Finding the pressure that gives NaCl (rock salt) a chosen mean nearest-neighbour distance

The aim here is to find the pressure that gives NaCl (rock salt) a mean nearest-neighbour distance of 2.712 Å, within 0.005 Å. All runs use SCAN, in GPAW. Values can be obtained at 0, 1, 2, 3 and 4 GPa, but not in between.

The first run, at 0 GPa, gives 2.789 Å. The next run uses 1 GPa and gives 2.761 Å. This choice follows from the last result, which was too high, and from the fact that pressure usually brings the atoms closer together. A straight line through the last two runs reaches the target at about 2.7 GPa. The nearest setting available is 3 GPa. It gives 2.714 Å. The result is close enough to the target. The search took three runs.